### Matching a wanted density of states near the Fermi level for NbS2 (R3m) by adjusting the share of Nb replaced by Sb

The task is to find the share of Nb replaced by Sb that puts the density of states near the Fermi level of NbS2 (R3m) at 0.455 states/eV per atom, with a tolerance of 0.001 states/eV per atom. We calculate with rev-vdW-DF2, using CP2K. The available settings are 0, 8.33, 14.29 and 25 %. There are no runs at any other setting.

At 25 %, the result is 0.453 states/eV per atom. Too low at an extreme setting means the search can only move one way. The next run uses 8.33 % and returns 0.552 states/eV per atom. The target lies between the results at 8.33 % and 25 %, so next is 14.29 %, between the two. It gives 0.455 states/eV per atom. That is within the tolerance, so the search stops here.